### Target density of CdHgAsCl (P3m1): determination of the pressure

Calculations with PET-OMat-S in UPET 0.3.1 determine the pressure at which the density of CdHgAsCl (P3m1) comes to 5.656 g/cm³, within 0.010 g/cm³. Calculations are available only at 0, 0.5, 1 and 1.5 GPa.

At 0 GPa, the first result is 5.564 g/cm³. With the value too low and given that pressure raises the density, the next run uses 1 GPa. It gives 5.741 g/cm³. The last two runs, joined by a straight line, reach the target at about 0.52 GPa. The run at 0.5 GPa, the nearest setting, yields 5.655 g/cm³. This meets the target within the tolerance, and no further runs are needed.